## A scan over the pressure to reach a wanted maximum zone-centre phonon frequency without LO shift for PbZrO3 (cubic perovskite)

Using VASP with PBEsol, we search for the pressure at which PbZrO3 (cubic perovskite) has a maximum zone-centre phonon frequency without LO shift of 590.4 cm⁻¹, to within 3.0 cm⁻¹. Runs can be done at 0, 2, 4, 6 and 8 GPa, but not at any setting in between or beyond.

The search begins at 8 GPa, with a result of 619.2 cm⁻¹. Starting at one end of the range gave a value above what we want. From here the search can only go one way, so we try 6 GPa. The result is 604.4 cm⁻¹. From a straight line through the two latest results, the target should be reached at about 4.1 GPa. Running at 4 GPa, the nearest option, gives 588.9 cm⁻¹. That falls close enough to 590.4 cm⁻¹, and the search is done.